**Picking a crystal by its density from crystals that contain lanthanum**

The task: among 13 crystals that contain lanthanum, find one with a density of 9.8 g/cm³, within 0.2 g/cm³. Each candidate takes a PBEsol calculation in Quantum ESPRESSO 7.5, run one after another. Each candidate's mean atomic mass is already available:

| candidate | structure | mean atomic mass (u) |
|---|---|---|
| La3In4Cl | I4/mcm | 114 |
| LaAl4 | I4/mmm | 49 |
| SrLa | Cmmm | 113 |
| La2Sc2Si3 | P-6m2 | 65 |
| La2TiO5 | Pnma | 51 |
| La2ScAlO6 | P4/mmm | 45 |
| LaAlO3 | R-3c | 43 |
| La2ScTl9 | P-3m1 | 180 |
| LaGa2Ni | Cmmm | 84 |
| LaAlO3 | C2/m | 43 |
| LaSnPb2 | P4/mmm | 168 |
| LaHfNO2 | I2_12_12_1 | 73 |
| La2CuAgSe4 | Pma2 | 96 |

Earlier results show a rule for crystals that contain lanthanum: if the mean atomic mass is higher, the density is mostly higher too. The choice follows this rule.

The first candidate is SrLa, with a density of 4.5 g/cm³. Too low. We pick a crystal with a higher mean atomic mass, La2ScTl9 (180 u), and get 11.3 g/cm³. The last two results give a linear estimate of about 165 u for the mean atomic mass. Of the remaining crystals, LaSnPb2, at 168 u, is nearest, and it gives 9.9 g/cm³. This is the crystal we were looking for.